**Searching over the thickness of a film with (001) faces for a chosen mean nearest-neighbour distance of GeTe (P4/nmm)**

Using PET-OMat-S in UPET, I searched for the thickness of a film with (001) faces at which GeTe (P4/nmm) has a mean nearest-neighbour distance of 2.781 Å, within 0.002 Å. Keep in mind that calculations could only be done for 4.4, 8.8, 13.3 and 17.7 Å.

The first run, at 8.8 Å, gives 2.803 Å. To see which way to go from a value that is too high, a second run at 13.3 Å is needed. It gives 2.812 Å. Since the result got worse, the next try is on the opposite side, at 4.4 Å, with 2.781 Å. That is within tolerance of the target, so the search stops here.